**Selecting among films that contain zinc by surface energy**

Calculations with SevenNet-0 in SevenNet 0.13.0 determine the surface energy of 10 films that contain zinc, one at a time, until one comes to 0.71 J/m², within 0.02 J/m². Earlier calculations give the mean nearest-neighbour distance for every candidate, as listed below.

```
candidate	crystal structure	film	mean nearest-neighbour distance (Å)
ZnCd2Te3(100)	Imm2	4.5 Å	2.68
Zn2SeS(010)	Pmc2_1	20.5 Å	2.38
ZnGeP2(110)	I-42d	5.8 Å	2.33
ZnGeO3(100)	Pnma	10.1 Å	1.90
Mg2ZnO3(11-20)	P-3m1	4.5 Å	2.04
CaZn2Sb2(10-11)	P-3m1	13.8 Å	2.78
Mg2ZnCdS4(11-20)	R-3m	3.7 Å	2.36
ZnS(10-10)	P6_3mc	4.4 Å	2.21
MgZnSeS(11-20)	P3m1	10.0 Å	2.40
ZnSnP2(110)	I-42d	4.0 Å	2.39
```

Earlier data on films that contain zinc show that the surface energy is mostly lower where the mean nearest-neighbour distance is larger. This holds for films that contain zinc and directs the search.

1. The first candidate is CaZn2Sb2(10-11), with a surface energy of 0.28 J/m².
2. Too low, so the search moves to a smaller mean nearest-neighbour distance. ZnCd2Te3(100), with 2.68 Å, gives 0.13 J/m².
3. Contrary to the rule, ZnCd2Te3(100) leads away from the target. The mean nearest-neighbour distance alone does not decide the outcome, and the search continues. With the value too low, the next candidate is MgZnSeS(11-20), with a smaller mean nearest-neighbour distance (2.40 Å). It yields 0.43 J/m².
4. The last two results, joined by a straight line, point to a mean nearest-neighbour distance of about 2.14 Å. ZnS(10-10), at 2.21 Å, is the closest left and gives 0.70 J/m².

This is the crystal sought. The search took four runs.